## Screening of crystals of space group P2_1/c for a target band gap

Among 8 crystals of space group P2_1/c, one with a band gap of 3.9 eV (tolerance 0.2 eV) is sought. Each candidate is calculated in turn at the r2SCAN+rVV10 level in the unnamed code.

The table below gives the mean atomic mass for each candidate.

```
candidate,mean atomic mass (u)
WO3,58.0
As2O3,39.6
ScOF,26.7
KHCO3,16.7
AgO,61.9
TiO2,26.6
CuF2,33.8
SnBr4,87.7
```

For crystals of space group P2_1/c, earlier results indicate that a higher mean atomic mass mostly goes with a smaller band gap. The next candidate is chosen on this basis.

The search starts with ScOF, which gives 5.0 eV. The result exceeds the target. The next candidate has a higher mean atomic mass: As2O3 (39.6 u), which gives 3.8 eV. The result matches the target, which identifies this crystal as the one sought and ends the search.